### Worked exercise: searching crystals that contain silicon for a given minimum direct gap

Exercise: search 11 crystals that contain silicon for a minimum direct gap of 1.16 eV. The tolerance is 0.20 eV. We calculate one candidate at a time with PBEsol in SIESTA. All crystal structures had been optimized with PBE before the calculations.

The following table lists the mean atomic mass of each candidate, which is known beforehand.

```
candidate	structure	mean atomic mass (u)
SiGeO4	P2_1/c	27
Si9Ge	R3m	33
SiGeO4	P-42_1m	27
SiO2	Fd-3m	20
Sc2TiSiO7	Cm	25
MgSiO3	R3c	20
Si3N4	P6_3/m	20
HfSi6C7	R3m	31
Si2CN4	Aea2	18
SiO2	C222_1	20
Si3SnO8	C2	28
```

For crystals that contain silicon, earlier results link the mean atomic mass to the minimum direct gap. A higher mean atomic mass mostly comes with a smaller minimum direct gap. The search follows this trend.

1. We start with Sc2TiSiO7. The calculation gives 4.01 eV.
2. The result exceeds the target. The next candidate should have a higher mean atomic mass. We take Si9Ge, whose mean atomic mass is 33 u, and obtain 1.27 eV.

This is within the tolerance. So this crystal is the one we were looking for.